The aim is to find, among 10 crystals that contain nitrogen, one with a band gap of 1.745 eV, to within 0.100 eV. Candidates are calculated one after another with HSE06@PBE, using GPAW. The crystal structures were relaxed beforehand with PBE, a different method from the one used for these values. For every candidate the mean atomic mass is known in advance. It is given in the table below.

```
candidate   structure  mean atomic mass (u)
Al5GaN6          P31m                    24
Al2Ga3InN6         Pm                    38
B6As5N           P31m                    38
Mg3Al2N4         C2/c                    20
YAl3Ga2N6        P3m1                    33
Al3NO3           R-3m                    20
YAl2GaN4         P3m1                    34
MgGeC2N4         C2/m                    22
Zr3N4           Fd-3m                    47
La4Se3N2         Pnnm                    91
```

For crystals that contain nitrogen, earlier results suggest that mean atomic mass and band gap move in opposite directions: a higher mean atomic mass usually means a smaller band gap. This is how the candidates are chosen. Candidate 1 is YAl2GaN4. The calculation gives 2.931 eV. Too high, so a higher mean atomic mass is wanted next. Zr3N4, with 47 u, gives 1.801 eV. That matches the target 1.745 eV within the tolerance, and the search ends after two runs.